The question was at which strain along [0001] under uniaxial stress the density of Mg3Zn2O5 (R-3m) reached 4.958 g/cm³, within 0.008 g/cm³. We answered it with PBEsol calculations in the unnamed code. We could run the calculations at -3, -1.5, 0, +1.5 and +3 % and at no other settings.

A first run at +1.5 % came out at 4.920 g/cm³. So far the result was too low. It is known that stretching a crystal usually lowers its density. That pointed to -1.5 % as the next setting. The run gave 5.003 g/cm³.

The linear estimate from the last two runs was about +0.1 %. The nearest setting we could use was 0 %. There the value was 4.962 g/cm³. This lay within the tolerance of the target, so we stopped.